At which biaxial strain in the (001) plane does the mean nearest-neighbour distance of Ni2SiGe (P2_1/m) reach 2.2736 Å, within 0.0010 Å? We answer this with LDA calculations in CP2K. The available runs cover -2, -1, 0, +1 and +2 %, and no other settings.

Starting at 0 %, we obtain 2.2619 Å. So far the value is too low. Since stretching a crystal usually moves its atoms apart, the next run uses +1 %, which gives 2.2681 Å.

Drawing a straight line through the last two results, we expect the target at about +1.9 %. We run at the closest available setting, +2 %, and get 2.2743 Å. This lies within the tolerance of the target, so no further runs are needed.